### Search for a target bulk modulus among crystals that contain phosphorus

The aim is to identify, among 12 crystals that contain phosphorus, a crystal whose bulk modulus is 163 GPa to within 3 GPa. Candidates are calculated one after another with PBE+D3 using CP2K 2026.2. Values of mean nearest-neighbour distance from earlier calculations are available for all candidates and are shown here.

```json
[
  {"candidate": "BP (R-3m)", "mean nearest-neighbour distance (Å)": 1.8602},
  {"candidate": "GaP (zinc blende)", "mean nearest-neighbour distance (Å)": 2.3721},
  {"candidate": "Al3AsP2 (P3m1)", "mean nearest-neighbour distance (Å)": 2.3872},
  {"candidate": "Bi4PIO4 (C2/m)", "mean nearest-neighbour distance (Å)": 2.4549},
  {"candidate": "In2SbP (P3m1)", "mean nearest-neighbour distance (Å)": 2.6528},
  {"candidate": "Al2PN (R3m)", "mean nearest-neighbour distance (Å)": 2.0303},
  {"candidate": "Ga4SbP3 (P-43m)", "mean nearest-neighbour distance (Å)": 2.4330},
  {"candidate": "Al2AsP (R3m)", "mean nearest-neighbour distance (Å)": 2.3992},
  {"candidate": "In2SbP (P-4m2)", "mean nearest-neighbour distance (Å)": 2.6730},
  {"candidate": "Ga3In2As4P (R3m)", "mean nearest-neighbour distance (Å)": 2.4844},
  {"candidate": "Al4SbAsP2 (Pmm2)", "mean nearest-neighbour distance (Å)": 2.4423},
  {"candidate": "In6As4PN (Pmm2)", "mean nearest-neighbour distance (Å)": 2.4772}
]
```

Earlier results for crystals that contain phosphorus show that those with a larger mean nearest-neighbour distance mostly have a lower bulk modulus. This guides the choice of the next candidate. The first candidate is In6As4PN, with a bulk modulus of 59 GPa. Too low, so the search moves to a smaller mean nearest-neighbour distance. BP, with 1.8602 Å, gives 162 GPa. The result is close enough to 163 GPa, so this is the crystal that was looked for. The search took two runs.